We seek the biaxial strain in the (001) plane at which the density of MnSiO4 (Cmmm) equals 4.678 g/cm³ to within 0.005 g/cm³. The calculations use PBE as implemented in VASP 6.6.1. Runs are limited to -0.5, 0, +0.5 and +1 %, and no intermediate settings are available.

The initial calculation at 0 % yields 4.647 g/cm³. Physically, stretching a crystal usually lowers its density. As the value so far is too low, the next run was made with -0.5 %, which yields 4.681 g/cm³. This agrees with the target of 4.678 g/cm³ within the tolerance, and the search ends after two runs.